**Finding the biaxial strain in the (001) plane that gives TiSi2 (Fddd) a chosen density**

For TiSi2 (Fddd), the density should reach 4.04 g/cm³, within 0.01 g/cm³. The task is to find the biaxial strain in the (001) plane at which this happens. Each run is a PBEsol calculation in VASP 6.6.1. Results can be computed for 0, +1, +2 and +3 %, but not for any other setting.

The first calculation is at +1 %. The result is 4.11 g/cm³. So far the result is too high. Since stretching a crystal usually lowers its density, the next setting should be +3 %. The run with +3 % gives 3.97 g/cm³. The last two runs define a straight line. This line reaches the target at roughly +2.0 %. The run at the nearest setting, +2 %, gives 4.04 g/cm³. This value is close enough to 4.04 g/cm³. No further runs are needed.

All runs are collected in the following table. They appear in the order in which they were done.

```
strain (%),density (g/cm³)
1,4.11
3,3.97
2,4.04
```